Which of 13 crystals that contain oxygen has a maximum zone-centre phonon frequency without LO shift of 616 cm⁻¹, within 20 cm⁻¹? Candidates are calculated one at a time, using SevenNet-l3i5 in SevenNet 0.13.0.

Each candidate has a mean nearest-neighbour distance from earlier calculations. These are listed below.

```
candidate            mean nearest-neighbour distance (Å)
KScHf2O6 (Amm2)                                    2.100
SrTi2PbO6 (I-42m)                                  2.122
Li2AlGaO4 (C2/m)                                   1.997
SiGeO4 (C2)                                        1.656
MgGeO2 (R-3m)                                      2.202
MgHfTa2O8 (C2)                                     1.953
Mg2ZnCuO4 (P4mm)                                   2.118
NbZn2AsO7 (C2/m)                                   1.835
Mn2GeO4 (spinel)                                   1.926
W2MoO9 (P-3m1)                                     1.928
Zn2Ga2O5 (P6_3/mmc)                                1.974
ScInO3 (P3m1)                                      2.137
La2CrNiO6 (R-3)                                    2.045
```

The choice is guided by earlier results for crystals that contain oxygen. There, a larger mean nearest-neighbour distance usually means a lower maximum zone-centre phonon frequency without LO shift.

First up: W2MoO9, with a calculated maximum zone-centre phonon frequency without LO shift of 994 cm⁻¹. The result exceeds the target. So the search moves to a larger mean nearest-neighbour distance, picking MgGeO2 (2.202 Å). The result is 506 cm⁻¹. A straight line through the last two results puts the target at a mean nearest-neighbour distance of about 2.140 Å. Of the remaining candidates, ScInO3 comes nearest, at 2.137 Å. It gives 555 cm⁻¹. A straight line through the last two results points to a mean nearest-neighbour distance of roughly 2.056 Å. Among those left, La2CrNiO6 is nearest with 2.045 Å. Its result is 482 cm⁻¹. Against expectation, La2CrNiO6 moved the result away from the target. The mean nearest-neighbour distance does not explain everything. Since the result is too low, MgHfTa2O8 is chosen next for its smaller mean nearest-neighbour distance of 1.953 Å. The result is 808 cm⁻¹. Linear estimate for the mean nearest-neighbour distance: about 2.007 Å. Nearest remaining candidate: Li2AlGaO4, at 1.997 Å. Result: 602 cm⁻¹. This is the crystal sought. The search ends after six runs.